### Searching crystals of space group I4_1/amd that contain oxygen for a given energy of the first bright exciton

One of 8 crystals of space group I4_1/amd that contain oxygen is to be found whose energy of the first bright exciton is 5.26 eV, to within 0.08 eV. HSE06+BSE calculations in VASP 6.6.1 treat one candidate at a time. Relaxation of the structures was done first, with r2SCAN. Each candidate's refractive index at 589 nm with excitons, as found in earlier calculations, is given in the table.

```
candidate,"refractive index at 589 nm, with excitons"
ZrO2,2.157
YPO4,1.829
TiO2,2.584
LiAlO2,1.789
HfSiO4,2.020
ZrSiO4,2.039
HfO2,2.074
ScPO4,1.936
```

Guide: among crystals of space group I4_1/amd that contain oxygen, earlier results link a higher refractive index at 589 nm with excitons with a lower energy of the first bright exciton in most cases. HfO2 is calculated first and gives 5.75 eV. To lower the result, the next crystal has a higher refractive index at 589 nm with excitons: ZrO2, 2.157, giving 5.22 eV. That is the crystal we were looking for, found after two runs.